Which of 12 crystals that contain chromium has a Debye temperature of 707.36 K, within 20.00 K? We answer this by calculating the Debye temperature of one candidate after another with PET-OMat-S in UPET 0.3.1.

The mean nearest-neighbour distance of each candidate is known from earlier calculations and is listed below.

\begin{tabular}{lr}
\hline
candidate & mean nearest-neighbour distance (Å) \\
\hline
Cr2WMoN4 (P3m1) & 2.0844 \\
Ta2Nb2CrWN6 (P-6) & 2.0645 \\
Nb2CrMo3 (R-3m) & 2.6980 \\
CrCoO3 (R3c) & 1.9357 \\
MnCrSeS (P3m1) & 2.5100 \\
TaNbCrN3 (P3m1) & 2.1296 \\
CrCo2Si (Heusler) & 2.4411 \\
Cr5NiTe6 (P-3m1) & 2.8030 \\
TaCr2CN2 (P3m1) & 2.0765 \\
Hf5TiCr2N8 (I4/mmm) & 2.1627 \\
Ta4Cr3WN8 (P-6m2) & 2.1315 \\
NbCrW2N4 (P3m1) & 2.1495 \\
\hline
\end{tabular}

Earlier results for crystals that contain chromium show that those with a larger mean nearest-neighbour distance mostly have a lower Debye temperature. This guides the choice of candidates.

TaNbCrN3 is calculated first and gives a Debye temperature of 496.85 K. Being below the target, the result calls for a smaller mean nearest-neighbour distance. The next candidate, Ta2Nb2CrWN6 at 2.0645 Å, gives 506.24 K. Since the result falls short of the target, the next candidate has a smaller mean nearest-neighbour distance. This is CrCoO3 (1.9357 Å), which gives 712.85 K. This matches the target of 707.36 K, so the search ends with this crystal.